**Locating a wanted electron mean free path at 300 K among crystals with the rock-salt structure**

Among 10 crystals with the rock-salt structure, which one has an electron mean free path at 300 K of 4.54 nm to within 0.90 nm? I find out by calculating candidates one by one with PBEsol, in the unnamed code.

The following table collects the densities of states at the Fermi level of the candidates, taken from earlier calculations.

```
candidate	DOS at the Fermi level (states/eV per atom)
ZrC	0.15
TiC	0.15
HfN	0.30
ScP	0.13
HfC	0.15
NbC	0.36
ScSb	0.18
ScAs	0.13
TiN	0.41
ZrN	0.34
```

I choose candidates with the help of earlier results for crystals with the rock-salt structure: in these, the density of states at the Fermi level and the electron mean free path at 300 K mostly move in opposite directions, so a higher density of states at the Fermi level points to a shorter electron mean free path at 300 K.

Beginning with ZrN, I get 6.09 nm.

Since the result lies above the target, I choose a candidate with a higher density of states at the Fermi level. It is NbC (0.36 states/eV per atom), and the result is 4.13 nm.

This crystal fits 4.54 nm, and it ends the search after two runs.